This section determines the strain along [1-100] under uniaxial stress required for SiGe2Sn (P3m1) to reach a volume per atom of 26.196 Å³ within 0.030 Å³. All runs were performed in VASP at the PBE level. No settings other than 0, +1.2, +2.4 and +3.6 % are accessible in the calculations.

The first run, at +3.6 %, gave 26.377 Å³.

It is known that stretching a crystal usually gives it more volume. Because the current value is too high, +2.4 % was chosen next, and it yielded 26.207 Å³.

With this result inside the tolerance, the search was concluded after two runs.